The target is a Debye temperature of 170.3 K for Cs2AgBiBr6 (Fm-3m), with an accepted deviation of 1.0 K. The required pressure is found from a series of PBEsol calculations in VASP. The available settings are limited to 0, 1, 2 and 4 GPa, and no runs are possible at other values.

A first calculation at 0 GPa yields 141.0 K. Because the first run was placed at the end of the available range and its value was too low, the search is restricted to the settings on one side. The next run uses 1 GPa, and 150.9 K is obtained.

A linear estimate places the target at about 3.0 GPa. Since 2 GPa is the nearest setting available, the next run is made there, with a result of 158.2 K. From a linear estimate based on the last two results, the target is expected near 3.7 GPa. The closest setting that can be used is 4 GPa, where 170.9 K is obtained. With this result inside the tolerance, the search is complete after four runs.